## Selection of a crystal by maximum zone-centre phonon frequency without LO shift from crystals of space group I-4

Which of 13 crystals of space group I-4 comes to a maximum zone-centre phonon frequency without LO shift of 478.5 cm⁻¹, within 20.0 cm⁻¹, was determined through successive MACE-MPA-0 calculations in MACE, one candidate per run. Earlier calculations give the bulk modulus for each candidate, as shown below.

```
candidate   bulk modulus (GPa)
Si4SnC5                  189.2
TiSi5N8                  227.5
TaNbAl2O8                195.9
LaTaSi2O8                179.0
MgZnSi2Sb4                46.7
AlPSe4                    18.0
GaPO4                     23.9
MgHgSn2As4                46.5
Li2CdSiSe4                32.0
MgCd4O5                   96.4
Ga4InN5                  146.9
Si4GeC5                  206.3
Be2GeSnBi4                42.6
```

For crystals of space group I-4, earlier calculations indicate that the maximum zone-centre phonon frequency without LO shift is mostly higher where the bulk modulus is higher. The search made use of this.

1. The initial candidate, AlPSe4, has a calculated maximum zone-centre phonon frequency without LO shift of 364.3 cm⁻¹.
2. The value being too low, the search turns to MgZnSi2Sb4, which has a higher bulk modulus (46.7 GPa). Its calculated value is 304.3 cm⁻¹.
3. For MgZnSi2Sb4, the value went in the opposite direction to that expected, so the bulk modulus alone does not determine the outcome. Since the value falls short of the target, the next candidate is MgCd4O5, whose bulk modulus is higher at 96.4 GPa. Its result is 475.6 cm⁻¹.

This crystal is therefore the one that was sought, and the search ended there.